The task is to find which of 15 crystals that contain zirconium has a formation energy of -3.577 eV/atom, to within 0.100 eV/atom. The formation energy is calculated for one candidate at a time with HSE06 in the unnamed plane-wave code. Earlier calculations give the following values of volume per atom for the candidates.

| candidate | structure | volume per atom (Å³) |
|---|---|---|
| Zr5TiO6 | P-6 | 12.3 |
| ZrHfTiAlN | Amm2 | 15.9 |
| Zr4Si3Ge5 | Cm | 17.5 |
| ZrW2MoN2 | Amm2 | 13.0 |
| ZrHfO4 | Pc | 11.6 |
| ZrCoGe2 | P4/nmm | 15.8 |
| ScZrTaO6 | P4_2nm | 12.1 |
| Zr3VC4 | Cmmm | 11.8 |
| Zr4CN2 | I-4m2 | 14.0 |
| Zr3Al3Ag2Pd | P-62m | 18.3 |
| ZrTaSi | Fmmm | 17.3 |
| Ba2ZrTaO6 | Fm-3m | 14.2 |
| Zr3WSi2 | Fmm2 | 17.6 |
| Zr3Al3Cu2Pt | P-62m | 17.0 |
| Zr4CN2 | I4/mmm | 14.0 |

Among crystals that contain zirconium, a larger volume per atom has generally gone with a higher formation energy in earlier results, and the search is steered accordingly. The first candidate is ZrTaSi, with a formation energy of -0.769 eV/atom. Being too high, this points towards a smaller volume per atom. The candidate ZrHfO4, with a volume per atom of 11.6 Å³, gives -3.618 eV/atom. This crystal fits the target, and the search stops here.